Finding the pressure that gives ZnSnO2 (P4mm) a target mean nearest-neighbour distance

Task: find the pressure at which the mean nearest-neighbour distance of ZnSnO2 (P4mm) reaches 2.0574 Å, within 0.0007 Å. Each run calculates the mean nearest-neighbour distance with rev-vdW-DF2 in VASP. Only the settings 0, 2, 4 and 6 GPa are available for runs.

The first run, at 0 GPa, gives 2.0725 Å. With the value too high, the search moves toward 2 GPa because pressure usually brings the atoms closer together. That run gives 2.0665 Å.

Not far enough yet. The run at 6 GPa, further in the same direction, gives 2.0577 Å. The result lies within the tolerance of the target, and the search stops after three runs.